This protocol describes a search through 12 crystals that contain copper for a Debye temperature of 424.5 K, within 10.0 K. The candidates are calculated one by one with MACE 0.3.16 at the MACE-MPA-0 level.

Before the search, the mean atomic mass of each candidate is available. The values are these:

| candidate | mean atomic mass (u) |
|---|---|
| Co2Cu3Ag (Pm) | 69.40 |
| Co4CuRu (C2/m) | 66.72 |
| TiAlCoCu (Pmmm) | 49.33 |
| ErCoCuB2 (I-4m2) | 62.27 |
| TaAlCu (Cmmm) | 90.49 |
| AlCo2Cu (P-6m2) | 52.10 |
| Zn3CuO4 (Amm2) | 40.46 |
| Ni2CuIr (I4/mmm) | 93.29 |
| CoCuTe4 (P2_1/c) | 105.48 |
| CuAg2Bi (P3m1) | 122.07 |
| Cs2CuAgO2 (C2/m) | 78.21 |
| TiAlCu (I4mm) | 46.13 |

To guide the choice, we rely on a trend seen in earlier results for crystals that contain copper: where the mean atomic mass is higher, the Debye temperature is mostly lower.

We start with TaAlCu and obtain a Debye temperature of 321.4 K. Since we are below the target, we move to a lower mean atomic mass. Co2Cu3Ag, at 69.40 u, gives 334.4 K. The result is below the target. We therefore choose a candidate with a lower mean atomic mass, namely AlCo2Cu (52.10 u), and obtain 430.9 K. This crystal is therefore the one we were looking for, and the search ends after three runs.